The task is to find which of 11 crystals that contain carbon has a shear modulus of 36.7 GPa, to within 7.0 GPa. We work through the candidates one by one. The calculations use PET-MAD-S 1.6 in UPET. For each candidate, the formation energy is already known from earlier calculations. The table shows these values.

| candidate | structure | formation energy (eV/atom) |
|---|---|---|
| ZrGeSn3C3 | R3m | 0.56 |
| Ti4AlSbC2 | P-6m2 | −0.82 |
| GePb5C2 | R3m | 0.79 |
| Ti2VCN2 | C2/m | −1.48 |
| Ti3Ta2CN4 | Cm | −1.34 |
| TiWCN | Pmm2 | −0.76 |
| Si6Ge5C | P31m | 0.09 |
| Hf2TiC2N | P3m1 | −1.42 |
| Ti4VC2N3 | R3m | −1.50 |
| Ti2GeSnC2 | P3m1 | 0.12 |
| Ag3Te2C3SN3 | Cm | 0.30 |

Among crystals that contain carbon, a higher formation energy mostly goes with a lower shear modulus. This is known from earlier results. It guided my choice.

For GePb5C2, the first candidate, we get 6.7 GPa.

Since the result is too low, we look for a lower formation energy. Ag3Te2C3SN3 has 0.30 eV/atom. Its result is 5.0 GPa.

The result for Ag3Te2C3SN3 moved away from the target. This goes against the rule of thumb. So formation energy is not all that counts. We continue the search. Since the result is too low, we look for a lower formation energy. Ti2GeSnC2 has 0.12 eV/atom. Its result is 39.5 GPa.

That matches the target of 36.7 GPa within the tolerance. The search ends with this crystal.